Which of 10 films with (110) faces has an electron affinity of 4.67 eV, within 0.10 eV? We calculated the electron affinity for one candidate at a time with r2SCAN in GPAW. The geometries used here come from an earlier relaxation with PBEsol. Earlier calculations give the band gap of each candidate:

| candidate | crystal structure | film | band gap (eV) |
|---|---|---|---|
| ZnTe(110) | zinc blende | 17.2 Å | 2.187 |
| K2AgF3(110) | – | 11 Å, Ag at the surface | 2.475 |
| TiNiGe(110) | – | 8 Å, Ge at the surface | 0.168 |
| ZnCdTe2(110) | I-42d | 11.1 Å | 2.020 |
| AlP(110) | zinc blende | 9.7 Å | 1.314 |
| Cs2HfCl6(110) | Fm-3m | 10.9 Å | 4.538 |
| Cd2TeSe(110) | – | 9 Å, Se at the surface | 1.595 |
| Sn2IF3(110) | Cmcm | 8.1 Å | 3.136 |
| CsI(110) | CsCl type | 6.4 Å | 4.246 |
| K2NaF3(110) | – | 11 Å, Na at the surface | 5.491 |

Going by earlier results for films with (110) faces, candidates with a larger band gap should mostly have a smaller electron affinity, so the choice is made on that basis.

The first candidate is K2NaF3(110), with an electron affinity of 1.14 eV. The value is too low, so the next candidate, AlP(110), has a smaller band gap (1.314 eV). It yields 4.69 eV. That identifies the crystal sought, and no further candidates are needed.